This search concerns MoP (WC type). We want the pressure at which its Drude plasma energy is 5.604 eV, within 0.007 eV. All runs use r2SCAN in the unnamed code. Pick the setting from this list: 0, 2, 4 and 6 GPa. Other values cannot be run.

The search starts at 0 GPa, with a result of 5.502 eV. The result of the first run, at an end setting, is too low. This leaves settings on one side only. So 4 GPa is the next choice. It gives 5.599 eV. That meets the target of 5.604 eV. No more runs are needed.